# Tuning the mean nearest-neighbour distance of CuInS2 (P-4m2) by strain along [100] under uniaxial stress

The aim is to find the strain along [100] under uniaxial stress at which the mean nearest-neighbour distance of CuInS2 (P-4m2) reaches 2.3502 Å, within 0.0006 Å. This is determined by calculations with r2SCAN in the unnamed plane-wave code. The setting can take only the values -2, -1, 0, +1 and +2 %, and no others are available for calculation.

At 0 %, the first run yields 2.3570 Å. At this stage the result was too high. It is known that stretching a crystal usually moves its atoms apart. Accordingly, the search moved to -2 %, where the calculated value was 2.3499 Å. As this is within the tolerance of the target value, no further runs were made. The search required two runs. By interpolation between the calculated points, the setting for exactly 2.3502 Å is about -1.92 %.